The volume per atom of HfTiNb2O8 (Cmm2) was to be brought to 11.51 Å³, within 0.01 Å³, by choice of the strain along [001] under uniaxial stress. The runs used PBEsol in VASP 6.6.1. The set of settings was fixed in advance at -3, -1.5, 0, +1.5 and +3 %, so runs could be made at these values only.

A first run at 0 % gave 11.57 Å³.

The next setting, -1.5 %, was chosen on the side indicated by the fact that stretching a crystal usually gives it more volume, as the value so far was too high. It gave 11.51 Å³. This was close enough to 11.51 Å³, and the search was closed after two runs.